# Finding a crystal with a given band gap among crystals that contain lithium

We now ask which of 17 crystals that contain lithium has a band gap of 0.99 eV, within 0.20 eV, calculating the band gap for one candidate at a time with PBEsol in Quantum ESPRESSO.

As a guide, the following table gives the known mean atomic mass of each candidate.

```
candidate              mean atomic mass (u)
LiZnPt6 (P4/mmm)                        155
Li3GaN2 (I4_1/amd)                       20
LiAuIr2O6 (R3)                           68
Li4H8IBr2ClO4 (Pm)                       21
K3LiF4 (Pm-3m)                           25
Na2LiScF6 (Fm-3m)                        21
Li8WO6 (R-3)                             22
LiHgP (half-Heusler)                     80
LiMnS2 (C2/m)                            31
NaLi7HfO6 (P1)                           23
LiAgTe (half-Heusler)                    81
LiNbSO2 (Cc)                             33
KLi3GeO4 (P-1)                           22
LiMgAuSn (F-43m)                         87
LiInS2 (I4_1/amd)                        46
LiVF3 (P6_3/mmc)                         23
LiHg3 (Cu3Au type)                      152
```

For crystals that contain lithium, earlier results suggest that the mean atomic mass and the band gap tend to move in opposite directions: a higher mean atomic mass mostly comes with a smaller band gap. This helps us choose among the candidates.

The search opens with LiHgP, whose calculated band gap is 0.00 eV. To raise the result, a candidate with a lower mean atomic mass is selected: LiAuIr2O6 (68 u), giving 0.00 eV. As the last result is too low, we pick LiInS2, whose mean atomic mass of 46 u is lower, and find 0.91 eV. With this result inside the tolerance, we have found the crystal we were looking for.